## Pressure needed for a given lattice parameter a of Sr2NbBiO6 (P4/mmm)

Which pressure gives Sr2NbBiO6 (P4/mmm) a lattice parameter a of 4.029 Å, within 0.010 Å? Runs with PET-OMAD-S in UPET 0.3.1 are used to find it. Runs are available only at 0, 5, 10 and 20 GPa.

At 0 GPa, the first run gives 4.219 Å. So far the result is too high. Because pressure usually shortens the lattice parameters, the search moved to 10 GPa. That run gave 4.110 Å. A straight line through the last two results meets the target near 17.4 GPa. The run at 20 GPa gives 4.029 Å. This is within the tolerance of the target, so the search stops.